Calculations with PBE+D3(BJ), run in the unnamed code, were set up to find the biaxial strain in the (001) plane at which the volume per atom of TaMo3Se2S6 (Pm) reached 17.59 Å³, give or take 0.06 Å³. Only a fixed set of settings was available for the simulations: -2, -1, 0, +1 and +2 %.

The search began at +1 %, which gave 18.52 Å³. The value so far was too high. Since stretching a crystal usually gives it more volume, the next run used 0 %, which gave 18.21 Å³. Drawing a straight line through the two latest results suggested about -2.0 %. The nearest setting, -2 %, gave 17.61 Å³. With that, the target of 17.59 Å³ was met, and the search stopped.